Calculations with GFN1-xTB in tblite determine at which pressure the mean nearest-neighbour distance of GaAs (zinc blende) comes to 2.483 Å within 0.006 Å. The available settings are limited to 0, 2, 4 and 6 GPa.

Our starting point is 6 GPa, with a result of 2.430 Å. So far the result is too low. From physics, pressure usually brings the atoms closer together. This points to 4 GPa, and the run gives 2.450 Å. The last two runs define a straight line that meets the target at about 0.7 GPa. We therefore calculate at 0 GPa, the nearest option, which gives 2.501 Å. A straight line through the last two runs reaches the target at about 1.4 GPa. The nearest available setting is 2 GPa, which gives 2.472 Å. The search ends without a match. The neighbouring settings 0 GPa and 2 GPa bracket the target of 2.483 Å, yet both results lie outside the tolerance. 2 GPa comes closest, at 2.472 Å, and a straight line between the two results crosses the target near 1.2 GPa.